A crystal with the wanted ionisation energy among films that contain germanium

Target: an ionisation energy of 3.24 eV, within 0.10 eV, for one of 10 films that contain germanium. Calculations are done one at a time with LDA in SIESTA.

Each candidate already has a calculated band gap. These are:

| candidate | crystal structure | film | band gap (eV) |
|---|---|---|---|
| MgGeO3(001) | Pnma | 9.9 Å | 1.814 |
| Si3Ge(110) | Pmma | 4.1 Å, H-capped | 2.608 |
| Ge2TeS(11-20) | R3m | 6.0 Å | 0.611 |
| Ge2PbTe3(11-20) | – | 13 Å, Pb at the surface | 0.451 |
| GeSn(10-10) | wurtzite | 3.7 Å, H-capped | 1.479 |
| GeO2(0001) | P3_121 | 7.5 Å | 2.655 |
| GeSnSe2(110) | Cmc2_1 | 12.5 Å | 0.646 |
| GeSnO4(010) | Cmmm | 10.0 Å | 0.733 |
| CaSiGe(11-20) | R3m | 9.7 Å | 0.148 |
| Ge3Sn(11-20) | R3m | 8.3 Å, H-capped | 0.767 |

Choice of candidate uses a trend from earlier results: among films that contain germanium, those with a larger band gap mostly have a higher ionisation energy. For MgGeO3(001), taken first, the ionisation energy is 6.98 eV. To bring the value down, CaSiGe(11-20) is chosen (band gap 0.148 eV, smaller). Result: 3.25 eV. This crystal fits the target, and the search ends after two runs.